Crystals that contain lead: screening by transverse speed of sound

For 12 crystals that contain lead, the question is which one has a transverse speed of sound of 1.83 km/s within 0.04 km/s. Runs use PET-OMat-S with UPET, one crystal at a time. The table lists the volume per atom of every candidate, taken from earlier calculations.

```
candidate    structure  volume per atom (Å³)
Ba2SnPbS4         P2_1                31.581
Cr6GaPb           Pm-3                13.330
Pb3TeSeS          P3m1                30.697
MgPb2S3          P-3m1                23.857
V6GaPb            Pm-3                14.855
ZnNi2Pb        Heusler                14.850
Th3Co3SnPb2       Amm2                21.980
Ge3Sn2Pb2C         R3m                28.214
K2CuPbBr6        Fm-3m                33.519
CsPbI2Cl          Pmmm                45.747
Pb4Te3Se        P4/mmm                34.157
Ge6SnPbTe8          Cm                29.995
```

The candidates are crystals that contain lead. Earlier results for crystals that contain lead indicate that a larger volume per atom mostly comes with a lower transverse speed of sound, and this guides which candidate is tried. First candidate: Cr6GaPb, giving 2.70 km/s. The next candidate, Pb3TeSeS, has a larger volume per atom of 30.697 Å³ and gives 1.66 km/s. A linear estimate through the last two points gives a volume per atom of about 27.858 Å³, so Ge3Sn2Pb2C, at 28.214 Å³, is next. It yields 1.81 km/s. This crystal is the one sought, and the search ends after three runs.